### A worked search: volume per atom across crystals of space group R3m

Which crystal should we pick? The candidates are 11 crystals of space group R3m. The goal is a volume per atom of 27.103 Å³, within 0.700 Å³. We compute the volume per atom of each candidate separately, with r2SCAN+rVV10 in VASP 6.6.1.

To guide the choice, we use the mean atomic mass. It is known for all candidates, as listed below.

| candidate | mean atomic mass (u) |
|---|---|
| HfSi4Ge2C3 | 47 |
| SnBiSbTe4 | 137 |
| Mg2BiBr | 84 |
| SiSn2C | 69 |
| Ge2BiSbSe5 | 97 |
| GaGe2SbTe5 | 108 |
| VBiC2 | 71 |
| BiAs | 142 |
| KNbO3 | 36 |
| Nb3V3Fe2 | 68 |
| SiGeSn2 | 85 |

For crystals of space group R3m, past results show a trend. When the mean atomic mass is higher, the volume per atom is mostly larger as well. We let this guide the search. We begin with SiSn2C. Its calculated volume per atom is 19.878 Å³. Since the value is too low, a crystal with a higher mean atomic mass is chosen next. This is Ge2BiSbSe5, with 97 u, and it gives 26.075 Å³. From a straight line through the last two results, we expect the target near a mean atomic mass of 102 u. Among those left, GaGe2SbTe5 is nearest, with 108 u. There we get 28.692 Å³. So far, nothing fits. Our rule, applied to the results, narrows the mean atomic mass to the range from 97 u to 108 u. We have no untried crystal in that range. The best we found was Ge2BiSbSe5, at 26.075 Å³.